### Finding the biaxial strain in its plane at which ZnCdCl4 (single layer) reaches a target band gap

Using VASP with r2SCAN, we search for the biaxial strain in its plane that gives ZnCdCl4 (single layer) a band gap of 4.61 eV, accepting any result within 0.01 eV of this value. Before these calculations, the crystal structures had been relaxed with PBE. Only the settings 0, +0.5, +1 and +2 % are admissible in the runs, which means that the search proceeds over these values alone.

At 0 %, the starting point of the search, the result is 4.73 eV. The extreme setting used in the first run produced a value that was too high, which leaves only one side of the range open. The run with +1 % follows and gives 4.67 eV. The linear estimate from the last two runs places the target at roughly +2.00 %, so the next run is made at +2 %, the nearest setting available. It gives 4.60 eV. This lies within the tolerance around the target of 4.61 eV, so the search ends here after three runs.